# Screening crystals that contain magnesium for a chosen effective electron mass

We search 11 crystals that contain magnesium for an effective electron mass of 0.11 mₑ, within 0.02 mₑ, calculating one candidate after another with PBEsol in Quantum ESPRESSO 7.5. We already have the band gap for all candidates from earlier calculations. Here they are.

```
candidate        structure  band gap (eV)
MgCdGe2O6               R3           2.50
MgZnC2N4        I2_12_12_1           3.69
MgZnCd2S4               Cm           1.60
MgIn2GeN4              I-4           0.88
MgCd4Se5             I-4m2           0.78
Mg2ZnO3              P-3m1           3.09
LiMgP         half-Heusler           1.41
K2MgI4              I4/mmm           2.50
Mg3Cd2Te2Se3           R3m           0.51
Mg5SeS4              I-4m2           2.85
MgAl4SnN6               Cm           2.35
```

We can use what is known for crystals that contain magnesium. In earlier results, those with a larger band gap mostly had a larger effective electron mass, so that is how we pick.

1. First up is MgCd4Se5, which gives 0.08 mₑ.
2. Too low, which points to a larger band gap. MgIn2GeN4, at 0.88 eV, gives 0.11 mₑ.

So this crystal is the one we were looking for.